# A search among crystals of space group P4mm for a wanted value of elastic constant C13

The question is which of 10 crystals of space group P4mm has an elastic constant C13 of 167.96 GPa, within 6.00 GPa. The elastic constant C13 was calculated for one candidate at a time, with PBEsol in VASP.

From earlier calculations, the volume per atom is already available for all candidates:

```
candidate   volume per atom (Å³)
MnCr3AlGa                   11.9
Na2Ag2TeSe                  23.0
Ti2SnPbO6                   13.0
BaPd2GeP                    19.7
Li2Ag2TeSe                  19.7
Nb2Si2CN                    11.4
K2Ag2TeSe                   27.2
KNaAl2Ge2                   23.4
Al3NiPtRh                   13.1
TaAlCoRu                    13.6
```

Among crystals of space group P4mm, a larger volume per atom has generally gone together with a lower elastic constant C13 in earlier results. The selection here is guided accordingly.

The first candidate is TaAlCoRu, with a calculated elastic constant C13 of 150.56 GPa. The value is too low. Moving to a smaller volume per atom, the next candidate was MnCr3AlGa, with 11.9 Å³, and it gave 142.51 GPa. The result for MnCr3AlGa moved away from the target, against the rule of thumb, so the volume per atom is evidently not all that counts. Since the result is below the target, I chose a crystal with a smaller volume per atom, namely Nb2Si2CN (11.4 Å³), which gave 165.85 GPa. This crystal is therefore the one that was sought.